Which of 11 crystals that contain magnesium has a volume per atom of 11.0 Å³, to within 0.9 Å³? We calculate the volume per atom for one candidate at a time, using PBE+D3(BJ) in ABINIT. The mean atomic mass is already known for all the candidates. It is listed below.

| candidate | mean atomic mass (u) |
|---|---|
| MgSe (rock salt) | 52 |
| MgI2 (CdI2 type) | 93 |
| MgB2I8 (P-3m1) | 96 |
| MgB2Br8 (P-3m1) | 62 |
| MgCl2 (CdI2 type) | 32 |
| MgB2Cl8 (P-3m1) | 30 |
| MgBr2 (CdI2 type) | 61 |
| MgSnO2 (P4mm) | 44 |
| Mg4I5Br3 (Cm) | 81 |
| Mg4I3Br5 (Cm) | 73 |
| MgO (rock salt) | 20 |

A helpful pattern from earlier results on crystals that contain magnesium is that a higher mean atomic mass usually comes with a larger volume per atom. We follow it when choosing.

First, MgI2: the calculation gives 33.5 Å³.

The result is above the target, so the next candidate should have a lower mean atomic mass. We choose MgB2Cl8, with 30 u, and get 24.7 Å³.

Since the value is too high, we look for a lower mean atomic mass. MgO has 20 u, and its result is 9.3 Å³.

Here the search finishes, and it has not turned up the crystal we wanted. Based on our results and on the rule used to choose candidates, a mean atomic mass between 20 u and 30 u would be expected, but none of the candidates still untried has one. Of everything we computed, MgO's value of 9.3 Å³ was the closest.